# A target longitudinal speed of sound in crystals that contain mercury

Here's the question. We have 9 crystals that contain mercury. Which one has a longitudinal speed of sound of 4.04 km/s, within 0.06 km/s? We calculate the longitudinal speed of sound with RPBE in SIESTA, one candidate at a time. What we know going in is the mean atomic mass of every candidate:

```
candidate,mean atomic mass (u)
NaAuHg (P-6m2),140.2
NaLiHg (P-6m2),76.8
RbHgF3 (cubic perovskite),68.6
CdHgSeS (P3m1),106.0
Hg4TeS3 (P-4m2),128.3
HgTe (wurtzite),164.1
Rb2CdHgF6 (Fm-3m),59.8
HgTe (zinc blende),164.1
MgHgTeSe (R3m),107.9
```

Here is a useful trend. Among crystals that contain mercury, when the mean atomic mass is higher, the longitudinal speed of sound is mostly lower. Earlier results show this. We follow it.

For NaLiHg, the longitudinal speed of sound is 2.31 km/s. That's our starting point.

Too low. So next we want a lower mean atomic mass. That's Rb2CdHgF6, at 59.8 u. It gives 4.00 km/s.

So this is the crystal we were looking for.